Among 11 crystals that contain fluorine, one is sought whose density equals 12.5 g/cm³ within 0.4 g/cm³. The candidates are calculated one after the other with PBE in the unnamed plane-wave code. The following table gives the mean atomic mass of all candidates, as known beforehand.

| candidate | mean atomic mass (u) |
|---|---|
| Ge3F2 (P-3m1) | 51.2 |
| Ta2F (P-1) | 127.0 |
| BiF3 (ReO3 type) | 66.5 |
| Si4B5F (P4mm) | 18.5 |
| YGeF5 (F-43m) | 36.6 |
| Bi3F (P4/mmm) | 161.5 |
| La2SiF2 (P4/mmm) | 68.8 |
| NaF (P6_3/mmc) | 21.0 |
| AlClF2 (P6/mmm) | 25.1 |
| BaPdF3 (P6_3/mmc) | 60.1 |
| Ir3F (Cu3Au type) | 148.9 |

The choice is guided by earlier results for crystals that contain fluorine: where the mean atomic mass is higher, the density is mostly higher as well.

The first crystal calculated is Ge3F2, with a result of 3.7 g/cm³.

As the value falls short of the target, the next candidate should have a higher mean atomic mass. This is Ir3F, at 148.9 u, which gives 17.4 g/cm³.

The last two results, joined by a straight line, point to a mean atomic mass of about 114.0 u. The nearest candidate left is Ta2F (127.0 u), which gives 12.3 g/cm³.

The search is thus complete: this crystal meets the requirement within the tolerance.